The goal is a maximum zone-centre phonon frequency without LO shift of 359 cm⁻¹ for AlAgSe2 (I-42d), within 1 cm⁻¹. We vary the pressure and calculate with PBEsol in the unnamed plane-wave code. Calculations are available only at 0, 0.5, 1, 1.5 and 2 GPa.

We start at 0.5 GPa. This gives 356 cm⁻¹. This falls short of the target. A single run gives no direction. At 1 GPa, the result is 359 cm⁻¹. The result lies within the tolerance. The search ends after two runs.